## A search among point defects in crystals that contain magnesium for a chosen substitution energy

Calculations with r2SCAN in the unnamed code were made one candidate at a time to find which of 10 point defects in crystals that contain magnesium had a substitution energy of 1.7 eV, with a tolerance of 0.3 eV.

The table below lists the change in volume per atom of the candidates, taken from earlier calculations.

```
candidate   crystal structure                                                                defect  change in volume (%)
LiMg7                   P-6m2  Cd-doped, +0.5% biaxial strain in the (0001) plane, cell of 24 atoms                -0.442
MgCN2                    R-3m                                            Ag-doped, cell of 64 atoms                 1.149
MgTi2O5                  Cmcm                                             P-doped, cell of 48 atoms                 3.147
MgSiN2                 Pna2_1                                             B-doped, cell of 32 atoms                -1.920
MgCdSiSnO6                 R3                                            Au-doped, cell of 40 atoms                 3.519
MgZnSi2N4                P2_1                                             O-doped, cell of 32 atoms                 1.596
MgO2                     Pa-3                                            Bi-doped, cell of 48 atoms                 3.948
MgHgTeSe                  R3m                                            Sb-doped, cell of 28 atoms                 1.077
MgWO4                    P2/c                                            Ag-doped, cell of 24 atoms                 3.514
Mg2Zn5O7                  R3m                                            Cu-doped, cell of 42 atoms                -0.076
```

Among point defects in crystals that contain magnesium, a larger change in volume per atom had mostly gone with a higher substitution energy in earlier results. The choice of candidates followed this trend.

1. The first candidate was P-doped MgTi2O5, whose substitution energy came out at 8.0 eV.
2. The value lay above the target. The next candidate therefore had a smaller change in volume per atom: Cd-doped LiMg7, with -0.442 %, which gave -0.2 eV.
3. A straight line through the last two results put the target at a change in volume per atom of about 0.390 %. Of the candidates left, Cu-doped Mg2Zn5O7 came nearest, at -0.076 %, and it gave 2.6 eV.

At this stage the search was ended, having found no crystal that met the requirement. The guiding rule, applied to the results so far, called for a change in volume per atom between -0.442 % and -0.076 %. The untried candidates were examined and none lay within those bounds. Cu-doped Mg2Zn5O7 had given the nearest result, with 2.6 eV.